## Selecting from films with (110) faces that contain arsenic by electron affinity

The aim is to find, among 8 films with (110) faces that contain arsenic, one with an electron affinity of 4.3 eV, within 0.1 eV. Candidates are calculated one after another with PBEsol+D3(BJ) in GPAW 26.7.0. The crystal structures were relaxed beforehand with PBEsol.

Known values of the band gap, from earlier calculations, are listed for each candidate below.

| candidate | crystal structure | film | band gap (eV) |
|---|---|---|---|
| Al7Sb2As5(110) | – | 14 Å, Sb at the surface | 0.201 |
| Al7As5P2(110) | – | 14 Å, P at the surface | 0.716 |
| Cd2As2O7(110) | C2/m | 16.4 Å | 1.782 |
| Cd2As2SO6(110) | – | 11 Å, S at the surface | 1.823 |
| Cd2As2SeO6(110) | – | 11 Å, Se at the surface | 1.594 |
| InAs(110) | zinc blende | 10.8 Å | 0.704 |
| AlAs(110) | – | 14 Å, As at the surface | 0.741 |
| MgSiAs2(110) | I-42d | 8.4 Å | 0.864 |

Among films with (110) faces that contain arsenic, a larger band gap mostly goes with a larger electron affinity, according to earlier results. The search uses this as a guide.

The first calculation, for InAs(110), gives 4.1 eV. The result is below the target. A crystal with a larger band gap is next, MgSiAs2(110) at 0.864 eV, and it gives 4.3 eV. This is the crystal the search was aiming for.